**Tuning the density of HfMoN2 (P3m1) by biaxial strain in the (0001) plane**

Target: a density of 11.53 g/cm³ for HfMoN2 (P3m1), within 0.02 g/cm³. Calculations with MACE-MPA-0 in MACE search over biaxial strain in the (0001) plane. Runs can be made at -2.4, -1.6, -0.8 and 0 % and at no other settings.

The first run, at -2.4 %, gives 11.58 g/cm³. Because stretching a crystal usually lowers its density, a value that is too high points to -1.6 %. That setting gives 11.46 g/cm³. The search ends without a match. The target of 11.53 g/cm³ falls between the results for -2.4 % and -1.6 %, both outside tolerance. -2.4 % comes closest with 11.58 g/cm³, and linear interpolation puts the target at about -2.07 %.